Finding a target volume per atom in crystals of space group P6_3/mmc

The task is to find, among 11 crystals of space group P6_3/mmc, a crystal with a volume per atom of 16.288 Å³, give or take 0.800 Å³. We compute the candidates one by one with r2SCAN+D3(BJ) in GPAW. The mean atomic mass of each candidate is already known:

| candidate | mean atomic mass (u) |
|---|---|
| TiSe2 | 68.6 |
| ZrSe2 | 83.1 |
| TiS2 | 37.3 |
| LiBeSb | 45.9 |
| SiC | 20.0 |
| InTe | 121.2 |
| TaS2 | 81.7 |
| WS2 | 82.7 |
| BiI | 167.9 |
| TiTe2 | 101.0 |
| CuS | 47.8 |

In crystals of space group P6_3/mmc, a larger volume per atom mostly goes with a higher mean atomic mass, according to earlier results. This guides the search.

The search begins with LiBeSb. The result is 19.031 Å³.

The value is above the target. We move to a lower mean atomic mass and try TiS2 (37.3 u), which gives 19.172 Å³.

TiS2 does not follow the rule of thumb and lands further off. The mean atomic mass is not the whole story. We go on. Since the result is too high, the next candidate has a lower mean atomic mass: SiC, at 20.0 u, giving 16.267 Å³.

This crystal fits, and the search is done after three runs.